This entry documents a search for the strain along the line at right angles to a shortest lattice vector under uniaxial stress at which GeSnBi4Te8 (single layer) attains a minimum direct gap of 0.94 eV (tolerance 0.01 eV), using PBE in GPAW 26.7.0. Results exist for the settings 0, +0.75, +1.5 and +3 % only. Intermediate settings were not computed.

At 0 %, the initial calculation yields 0.96 eV. A value that is too high at the outermost setting leaves only one direction open. This was the outcome of the first run, and the search continued with +1.5 %, which gave 0.91 eV.

On a straight line through the last two results, the target lies at approximately +0.60 %. At +0.75 %, the closest available setting, the value is 0.94 eV. This is within the tolerance, and the search ends here.